Here we look for a crystal with a maximum zone-centre phonon frequency without LO shift of 949.71 cm⁻¹, within 10.00 cm⁻¹, among 13 crystals of space group P-6 that contain nitrogen. One candidate at a time is calculated with PBEsol using the unnamed code. Earlier calculations give the bulk modulus of each candidate, listed in the table below.

| candidate | bulk modulus (GPa) |
|---|---|
| TiTaVN3 | 292.9 |
| TaNbVN3 | 304.5 |
| Ta2NbN3 | 318.0 |
| Ta2MoN3 | 319.3 |
| NbVN2 | 340.1 |
| Ta2WN3 | 334.8 |
| Zr3Si3N8 | 124.5 |
| Ta2VN3 | 305.6 |
| TaVN2 | 318.1 |
| ZrTaVN3 | 277.4 |
| Hf3Si3N8 | 159.3 |
| HfTaVN3 | 279.2 |
| TaMoN2 | 323.0 |

Among crystals of space group P-6 that contain nitrogen, those with a higher bulk modulus have mostly shown a lower maximum zone-centre phonon frequency without LO shift in earlier results. That rule guides the choice here. The first candidate is Ta2WN3, and its maximum zone-centre phonon frequency without LO shift comes out as 670.14 cm⁻¹. That falls short, so the next candidate is Hf3Si3N8, with a lower bulk modulus of 159.3 GPa. Its result is 959.28 cm⁻¹. Here we have found the crystal we wanted, after two runs.